At which pressure does AgSiB (P6_3/mmc) have a volume per atom of 13.00 Å³, to within 0.06 Å³? Calculations with PET-OMAD-S in UPET 0.3.1 are used to answer this. Runs are possible only at the following settings: 0, 2.5, 5, 7.5 and 10 GPa.

A first run at 0 GPa comes out at 13.88 Å³.

So far the result is too high. It is known that pressure lowers the volume per atom. Following this, the search moves to 2.5 GPa and obtains 13.57 Å³.

Next, 7.5 GPa is chosen as the setting nearest to 7.1 GPa, where a straight line through the last two runs meets the target. It gives 13.02 Å³.

That is close enough to 13.00 Å³, and the search stops after three runs.

For reference, all runs carried out so far are collected here in the order they were made.

| pressure (GPa) | volume per atom (Å³) |
|---|---|
| 0 | 13.88 |
| 2.5 | 13.57 |
| 7.5 | 13.02 |